## Finding a crystal with a chosen maximum zone-centre phonon frequency without LO shift among crystals that contain sulfur

Using the chgnet package with CHGNet 0.3.0, we calculate the maximum zone-centre phonon frequency without LO shift of one candidate at a time until one of the 13 crystals that contain sulfur comes within 10.0 cm⁻¹ of 51.7 cm⁻¹.

Before starting, it helps to look at what is already known. The volume per atom of each candidate has been calculated before and is given below.

| candidate | volume per atom (Å³) |
|---|---|
| Co2CuS4 (spinel) | 15.28 |
| Cr2S3O3 (Cmmm) | 16.85 |
| ZnS (NiAs type) | 16.78 |
| Cd3Se2S (P-3m1) | 23.08 |
| ZrSO (half-Heusler) | 16.13 |
| TaSO (Cmmm) | 15.41 |
| ZnS (P6_3mc) | 20.24 |
| FeCuSO (P3m1) | 15.20 |
| Pb4Se3S (Pm-3m) | 29.31 |
| CdS (wurtzite) | 26.23 |
| CdZnS2 (P-4m2) | 23.02 |
| Sn3Se2S (P-3m1) | 26.84 |
| LaS (rock salt) | 25.37 |

We can use what is known about crystals that contain sulfur. In earlier results, those with a larger volume per atom mostly had a lower maximum zone-centre phonon frequency without LO shift, and we choose the next candidate accordingly.

The search starts at CdS, and the maximum zone-centre phonon frequency without LO shift we obtain is 239.6 cm⁻¹.

The result is above the target, so the next candidate should have a larger volume per atom. We take Pb4Se3S, whose volume per atom is 29.31 Å³, and get 55.8 cm⁻¹.

So this crystal fits the target within the tolerance, and we stop here.